### Locating a chosen volume per atom among crystals of space group I-4

Which of 14 crystals of space group I-4 has a volume per atom of 25.5 Å³, within 0.7 Å³? To find out, the volume per atom is calculated with PBEsol in ABINIT for one candidate at a time.

As a guide, the known mean atomic mass of each candidate is collected in the table that follows.

\begin{tabular}{lr}
\hline
candidate & mean atomic mass (u) \\
\hline
ScPO4 & 23 \\
AlInCu2Te4 & 97 \\
AlAg2BS4 & 48 \\
LiSiBS4 & 25 \\
Ag2HgI4 & 132 \\
ZrHfTiSiO8 & 39 \\
BaCaMo2O8 & 41 \\
ZnAg2GeTe4 & 108 \\
AlInCu2S4 & 50 \\
ScSbO4 & 38 \\
ZnGa2Te4 & 102 \\
AlInCu2Se4 & 73 \\
K2BaGeO4 & 44 \\
AlInCdTe4 & 109 \\
\hline
\end{tabular}

Within crystals of space group I-4, earlier results show the volume per atom mostly rising as the mean atomic mass does, so that a higher mean atomic mass points to a larger volume per atom. This guides the selection.

We begin with Ag2HgI4, which gives 36.0 Å³. Being too high, the value points to a lower mean atomic mass. Accordingly, AlInCu2Se4 (73 u) is calculated next, giving 22.7 Å³. Drawing a straight line through the last two points, one expects the target at a mean atomic mass of roughly 85 u. The nearest remaining crystal is AlInCu2Te4, with 97 u, which yields 28.4 Å³. In this case the search yields no crystal that meets the requirement. According to the calculations and the rule that directed the choice of candidates, the mean atomic mass sought lies between 73 u and 97 u. None of the untried crystals has a value there. The closest of the results, 22.7 Å³, was obtained for AlInCu2Se4 in the course of three runs.